# Search among crystals of two elements for a crystal with a given minimum direct gap

The aim is to find, among 11 crystals of two elements, a crystal whose minimum direct gap is within 0.200 eV of 6.270 eV. Each candidate is calculated in turn with TPSS in Quantum ESPRESSO. Before the calculations, each structure was relaxed with r2SCAN. The known mean atomic mass of the candidates is as follows:

```
candidate	structure	mean atomic mass (u)
SiC	zinc blende	20.0
Ta2O5	Cm	63.1
ZrO2	fluorite	41.1
ZnS	zinc blende	48.7
B2O3	P3_121	13.9
ZnO	rock salt	40.7
HfO2	Pca2_1	70.2
Cu2O	Pn-3m	47.7
MoN2	P-6m2	41.3
WO3	Cmcm	58.0
BP	wurtzite	20.9
```

The choice uses the trend found earlier for crystals of two elements: a higher mean atomic mass mostly comes with a smaller minimum direct gap. The first candidate, ZnS, gives 2.346 eV. Too low. The next candidate has a lower mean atomic mass: B2O3, at 13.9 u, gives 6.961 eV. The straight line through the last two results reaches the target near a mean atomic mass of 19.1 u. The nearest candidate left is SiC (20.0 u), with 4.625 eV. The search ended with no match. The guiding rule and the results so far place the mean atomic mass of the wanted crystal between 13.9 u and 20.0 u. No untried candidate lies in this interval. Closest result: B2O3, with 6.961 eV.